Matching a required formation energy within crystals that contain zirconium

Among 12 crystals that contain zirconium, the aim is to find one whose formation energy equals -2.748 eV/atom to within 0.090 eV/atom. Candidates are calculated one after another with SevenNet-l3i5 in SevenNet. Earlier calculations give the volume per atom of each candidate, listed in the following table.

\begin{tabular}{lrr}
\hline
candidate & structure & volume per atom (Å³) \\
\hline
ZrGeO3 & cubic perovskite & 14.2 \\
ZrAg2PbTe4 & Cmm2 & 36.3 \\
SrZrSnPbO6 & Pm & 14.6 \\
ZrHfTi2S8 & P2 & 20.8 \\
ZrNbO4 & Pmn2\_1 & 12.8 \\
BaZrSnPbO6 & F-43m & 14.8 \\
Zr3SiO8 & P-43m & 10.9 \\
ZrHfSiGeO8 & I-4 & 10.4 \\
ZrHfN2 & P-6m2 & 12.0 \\
LuZrAu2Pt2 & Cm & 19.1 \\
ZrHfGeSnO8 & Pm & 12.1 \\
ZrRu3B2 & P6/mmm & 12.8 \\
\hline
\end{tabular}

The choice of candidates is guided by earlier results for crystals that contain zirconium, in which a larger volume per atom mostly coincides with a higher formation energy.

1. The search starts with ZrHfGeSnO8, whose formation energy comes out as -2.486 eV/atom.
2. This result is too high, so the next candidate has a smaller volume per atom: ZrHfSiGeO8, with 10.4 Å³. It gives -2.800 eV/atom.

This crystal matches the target -2.748 eV/atom, so the search stops here after two runs.